For Ba2TaBiO6 (R-3), the aim is an in-plane stress of −3.75 GPa, within 0.40 GPa, and the quantity to be varied is the biaxial strain in the (0001) plane. The calculations were carried out at the r2SCAN level in the unnamed code. Calculations are, however, available only at -1.6, -0.8, +0.8 and +1.6 %, so the answer must be drawn from these settings alone.

The calculation at +0.8 % returns 1.87 GPa.

Because more stretching needs more tensile stress, a value that is too high indicates which side of the range to explore. The next run, at −0.8 %, yields −1.91 GPa.

A straight line through the last two runs reaches the target at about −1.58 %. The nearest available setting is −1.6 %, which gives −3.71 GPa.

As this is within the tolerance of the target, the search is complete, having required three runs in all.